A step-by-step search among crystals of space group Amm2 that contain aluminium for a target density of states near the Fermi level

The target is a density of states near the Fermi level of 0.83 states/eV per atom, with a tolerance of 0.02 states/eV per atom. There are 11 crystals of space group Amm2 that contain aluminium to choose from. We calculate them one at a time, with PBE in CP2K.

Before we start, let us look at what is known. Earlier calculations provide the volume per atom of each candidate. The table lists them.

```
candidate,volume per atom (Å³)
TiAl4Ni,14.71
Al2B2SbN3,14.66
Al2NiCu2Ag3,14.84
TiNbAl3IrRu4,14.47
La2AlGa3Ni2,20.40
TiNbAl3NiRu4,14.20
Al2Ni2CuAg,15.64
Sc2Zr3Al3,20.75
TiNbAl3RhRu4,14.46
Al4Ag3,17.34
TiAl3CuPt,14.81
```

We can use earlier results for crystals of space group Amm2 that contain aluminium. In these, a larger volume per atom usually comes with a higher density of states near the Fermi level. So the volume per atom helps us choose.

The first candidate is TiNbAl3IrRu4. Its density of states near the Fermi level comes out as 0.40 states/eV per atom.

This result is too low. So we pick a crystal with a larger volume per atom. We choose La2AlGa3Ni2, whose volume per atom is 20.40 Å³. It gives 0.70 states/eV per atom.

The result is below what we want. We turn to Sc2Zr3Al3, which has a larger volume per atom of 20.75 Å³. Its calculation gives 0.87 states/eV per atom.

After three runs, the search has not found the crystal it was looking for. The search rule and the results so far both point to a volume per atom between 20.40 Å³ and 20.75 Å³. We checked the remaining candidates against this range. None of them falls inside it. For comparison, the closest result was 0.87 states/eV per atom, for Sc2Zr3Al3.